This section looks for the pressure at which the lattice parameter a of Zr2SN2 (P6_3/mmc) comes to 3.593 Å (to within 0.002 Å). The calculations use PBEsol in VASP 6.6.1. Calculations can be run only at the following settings: 0, 1.5, 3 and 4.5 GPa.

The search starts at 0 GPa. The result there is 3.596 Å. The value so far is too high. Since pressure usually shortens the lattice parameters, the next setting to try is 1.5 GPa, which gives 3.587 Å. The target of 3.593 Å lies between the results for 0 GPa and 1.5 GPa, which are neighbouring settings, yet neither result falls within the tolerance. The closer of the two is 0 GPa, with 3.596 Å. A straight line between the two results reaches the target at about 0.5 GPa.